Which of 12 crystals that contain niobium has a basal-plane Drude plasma energy of 3.2 eV (tolerance 0.2 eV)? Candidates are evaluated sequentially with PBE in Quantum ESPRESSO. The Fermi velocity of the candidates, known from previous calculations, is listed below.

| candidate | structure | mean Fermi velocity (×10⁵ m/s) |
|---|---|---|
| NbB2 | P6/mmm | 8.12 |
| TiNbCN | R3m | 6.15 |
| ZrNbCN | P3m1 | 4.71 |
| NbC | WC type | 3.60 |
| NbRh | P4/mmm | 5.89 |
| NbRuCN | P3m1 | 3.00 |
| HfNbCN | P4/mmm | 7.66 |
| TaNbC2 | P4/mmm | 8.48 |
| NbAl | I4_1/amd | 4.29 |
| ZrNbC2 | R-3m | 6.25 |
| NbCrCN | P4/mmm | 5.19 |
| NbVN2 | P3m1 | 2.64 |

Candidates are ordered using a trend found earlier for crystals that contain niobium, in which a higher Fermi velocity mostly goes with a higher basal-plane Drude plasma energy. Starting with NbC, the basal-plane Drude plasma energy is 5.5 eV. This is above the target, so the next candidate has a lower Fermi velocity: NbVN2, with a Fermi velocity of 2.64 ×10⁵ m/s. It gives 3.2 eV. The crystal therefore matches the target of 3.2 eV within tolerance, after two runs.